# Selecting a crystal from the crystals of three elements by its volume per atom

The aim was to identify, among 11 crystals of three elements, a crystal whose volume per atom is 15.769 Å³ to within 0.600 Å³, with each candidate calculated in turn by PBEsol in Quantum ESPRESSO 7.5. For every candidate, the mean atomic mass was available beforehand and is given below.

| candidate | structure | mean atomic mass (u) |
|---|---|---|
| NiSiGe | half-Heusler | 53 |
| K2SnF6 | P-3m1 | 35 |
| ZrPtSi2 | Pmc2_1 | 86 |
| Pb5SeS4 | I4/mmm | 124 |
| SrMg2As2 | P-3m1 | 57 |
| GeSnTe2 | P4/mmm | 112 |
| YRu3B2 | P6/mmm | 69 |
| FeCoNi2 | Heusler | 58 |
| Si9Ge2C | P3m1 | 34 |
| RbZnH3 | cubic perovskite | 31 |
| Ba3FeN3 | P6_3/m | 73 |

In earlier results for crystals of three elements, crystals with a higher mean atomic mass mostly had a larger volume per atom as well, which guides the selection here.

We began with Pb5SeS4, whose volume per atom comes out as 26.201 Å³. With the result above the target, we turned to Ba3FeN3, whose mean atomic mass of 73 u is lower, and found 21.572 Å³. As the result is too high, K2SnF6 was taken next because of its lower mean atomic mass, 35 u, and it gives 15.453 Å³. With this result, the search has found the crystal it was looking for, after three runs.